Among 15 crystals of four elements, we search for one whose Debye temperature is 499 K within 20 K. The candidates are calculated one by one with LDA, using CP2K.

Each candidate's mean atomic mass is already available and is shown in the table.

```
candidate	structure	mean atomic mass (u)
SnPbSeS	R3m	109.2
Cd2Sn2TeSe3	P4/mmm	103.3
ZnInCuSe3	Cm	80.1
BPS2O2	C2	23.0
In4SbAsP2	P-42m	89.7
Y2VAsO8	I-4m2	36.0
Ga2InBi2P	I-4m2	117.2
GeAs2Te3S	R3m	91.0
Al2Ga2Sb3As	R3m	79.2
Cd4TeSeS2	Pm	90.0
GaIn2Sb2P	I-4m2	95.6
Cs2HgSnTe4	I-42m	136.9
CdHgTeS	Pmm2	118.2
TiVCN	P4/mmm	31.2
Al2GaInS6	R3	43.1
```

In crystals of four elements, as earlier results show, the Debye temperature mostly decreases as the mean atomic mass becomes higher. This served as our guide in the search. First we calculate Al2GaInS6 and obtain 426 K. Since the value is too low, the next choice is TiVCN, with a lower mean atomic mass of 31.2 u. Its result is 986 K. A straight-line estimate through the latest two results gives a mean atomic mass of about 41.5 u. Of the candidates not yet calculated, Y2VAsO8 lies nearest, at 36.0 u, and yields 494 K. This is within the tolerance of the target value, so this crystal is the one we wanted and no further candidates need to be checked.